The question for this part of the work was which of 11 crystals that contain selenium reaches a volume per atom of 21.750 Å³, within 0.500 Å³. We answered it with PBE calculations in VASP 6.6.1, one candidate after another.

The mean atomic mass of every candidate is already known and is listed in the table below.

| candidate | mean atomic mass (u) |
|---|---|
| Mg3Se2S (P-6m2) | 44 |
| Hg2TeSe (R3m) | 152 |
| TiTlAsSe5 (P-1) | 90 |
| LiPSe2 (Cc) | 49 |
| Tm2MnSeS3 (Cmc2_1) | 81 |
| MgSnTeSe (P4/mmm) | 87 |
| AlGa2InSe6 (Cm) | 76 |
| V3GeTe5Se (Fmm2) | 94 |
| ZnSe (NiAs type) | 72 |
| Pb3TeSe2 (Immm) | 151 |
| KNaNbSe2 (P3m1) | 63 |

Within crystals that contain selenium, earlier results show the mean atomic mass and the volume per atom rising together for the most part, with a higher mean atomic mass mostly meaning a larger volume per atom, and this informed the order of the search.

A first calculation, for MgSnTeSe, yielded a volume per atom of 27.381 Å³. This is too high, so we turned next to a crystal with a lower mean atomic mass, namely Mg3Se2S, whose mean atomic mass is 44 u. It gave 20.131 Å³. A linear estimate from the latest two points places the target at a mean atomic mass of about 54 u, and LiPSe2, whose mean atomic mass of 49 u is closest among those left, gave 21.998 Å³. With this result the sought crystal had been found, and no further candidates were examined.